The target is a mean nearest-neighbour distance of 1.70 Å ± 0.01 Å for LiTa2HO6 (R3). The pressure is varied and each setting is evaluated with PBE in the unnamed code. Calculations are available only at the following settings: 0, 5, 10 and 20 GPa.

The search starts at 0 GPa, giving 1.77 Å. The result so far is too high. Given that pressure usually brings the atoms closer together, 10 GPa is chosen next and yields 1.73 Å. A straight line through the last two runs reaches the target at about 17.5 GPa. The nearest available setting, 20 GPa, gives 1.70 Å. As this is within tolerance of the target value, no further runs are needed.